A search among crystals of four elements for a chosen shear modulus

The task: among 8 crystals of four elements, find one with a shear modulus of 71.8 GPa, within 2.0 GPa. Each candidate is calculated in turn with SevenNet-l3i5 in SevenNet.

We start from earlier calculations. They give the following volume per atom for the candidates.

| candidate | volume per atom (Å³) |
|---|---|
| HfTi2SiO8 (Pmmm) | 10.7 |
| SrMnTeO6 (P312) | 14.0 |
| PtRuSiGe (Pm) | 15.2 |
| PbSbAsO6 (P-31c) | 14.3 |
| Si4GeSnO12 (C2) | 14.2 |
| HfTiRu2N2 (Pm) | 12.3 |
| NbPt4W6Mo (Pm) | 16.1 |
| In6Sb3As2P (P31m) | 32.5 |

For crystals of four elements, earlier results help. When the volume per atom is larger, the shear modulus is mostly lower. The choice follows this trend. The search begins with Si4GeSnO12. It gives 28.3 GPa. That is too low. So a crystal with a smaller volume per atom comes next: HfTi2SiO8, whose volume per atom is 10.7 Å³. It gives 101.4 GPa. Draw a straight line through the last two results. It reaches the target near a volume per atom of 12.1 Å³. The closest remaining candidate is HfTiRu2N2 (12.3 Å³), which gives 63.2 GPa. After three runs, no match has turned up. The guiding rule, together with these results, places the wanted volume per atom between 10.7 Å³ and 12.3 Å³. No candidate left to try lies inside that window. Of all the crystals computed, HfTiRu2N2 came nearest, with 63.2 GPa.